### A target density among crystals that contain nitrogen

The question now is which of 13 crystals that contain nitrogen has a density of 8.180 g/cm³, to within 0.300 g/cm³. I calculate the density with LDA in SIESTA 5.4.2, one candidate at a time. The table below lists the mean atomic mass of each candidate, which is already known.

<table>
<tr><th>candidate</th><th>structure</th><th>mean atomic mass (u)</th></tr>
<tr><td>TaMo3N4</td><td>P2/m</td><td>66</td></tr>
<tr><td>Nb2CN</td><td>C2/m</td><td>53</td></tr>
<tr><td>Zr2HfTiN4</td><td>Pmm2</td><td>58</td></tr>
<tr><td>Al3Ga2InN6</td><td>Cm</td><td>35</td></tr>
<tr><td>Ta2VN3</td><td>R32</td><td>76</td></tr>
<tr><td>LiTi2N3</td><td>Cmcm</td><td>24</td></tr>
<tr><td>Al2Ga3InN6</td><td>P3m1</td><td>38</td></tr>
<tr><td>In6AsN5</td><td>P31m</td><td>69</td></tr>
<tr><td>Ti4NbC2N3</td><td>R3m</td><td>35</td></tr>
<tr><td>MoN</td><td>rock salt</td><td>55</td></tr>
<tr><td>Ga7As5N2</td><td>R3m</td><td>64</td></tr>
<tr><td>NbN</td><td>I4_1md</td><td>53</td></tr>
<tr><td>LiMgN</td><td>half-Heusler</td><td>15</td></tr>
</table>

Earlier results tell me that, for crystals that contain nitrogen, the density mostly follows the mean atomic mass. This guides which candidate I try next.

To begin, I calculate TaMo3N4 and obtain a density of 11.061 g/cm³.

That is too high, so I turn to a crystal with a lower mean atomic mass: Nb2CN, at 53 u. It gives 8.228 g/cm³.

This is near enough to 8.180 g/cm³, and I take this crystal as the one sought.